Finding a target Debye temperature among crystals that contain antimony

Among 12 crystals that contain antimony, one is sought whose Debye temperature lies within 20.00 K of 294.33 K. Candidates are calculated one after the other, using PET-OMAD-S in UPET.

For all candidates, the mean atomic mass is known in advance. It is listed here.

```
candidate              mean atomic mass (u)
AlGaIn2Sb4 (P-42m)                   101.67
B5Sb2P3 (R3m)                         39.05
ZnAlSbTe (R3m)                        85.43
Al2Ga3InSb6 (P31m)                    92.38
SrAg4SbAs (R3m)                      102.25
Al2Ga5In3Sb10 (Pm)                    98.23
MgAgSb (half-Heusler)                 84.64
Al7Sb4As3 (Cm)                        64.33
Nb6SnSb (Pm-3)                        99.74
Ga3InSb3P (R3m)                       90.03
Al4GaIn5Sb8As2 (C2)                   93.78
B3SbAsP (Imm2)                        43.35
```

Among crystals that contain antimony, those with a higher mean atomic mass mostly have a lower Debye temperature. The search uses this as a guide.

1. The first candidate is SrAg4SbAs. Its Debye temperature comes out at 152.74 K.
2. The result is below the target. The next candidate should have a lower mean atomic mass. MgAgSb, at 84.64 u, gives 186.23 K.
3. Below the target. The search turns to Al7Sb4As3, whose mean atomic mass is 64.33 u, a lower value. Its result is 307.32 K.

The search ends with this crystal, after three runs. Its result is within the tolerance.